# Which of the crystals with the rock-salt structure has the wanted shear modulus

The aim is to find, among 12 crystals with the rock-salt structure, one whose shear modulus comes to 54 GPa, within 5 GPa. I ran PET-MAD-S 1.6 in UPET for one candidate at a time. Each candidate's mean nearest-neighbour distance is known from earlier calculations and is given in the following table.

\begin{tabular}{lr}
\hline
candidate & mean nearest-neighbour distance (Å) \\
\hline
LaAs & 3.0766 \\
CaO & 2.3992 \\
ZrAs & 2.7330 \\
TaC & 2.2308 \\
CdSe & 2.8407 \\
TlBr & 3.3384 \\
VC & 2.0722 \\
LuSe & 2.8113 \\
GeSe & 2.8191 \\
InSb & 3.0385 \\
GaTe & 2.9306 \\
LaP & 3.0130 \\
\hline
\end{tabular}

Earlier results show that, among crystals with the rock-salt structure, a larger mean nearest-neighbour distance mostly goes with a lower shear modulus. This guided which candidate I tried next.

I calculated GaTe first. The result was 29 GPa.

Too low. I picked ZrAs next, with a smaller mean nearest-neighbour distance of 2.7330 Å, and obtained 55 GPa.

This crystal is the one I was looking for, so the search ends here.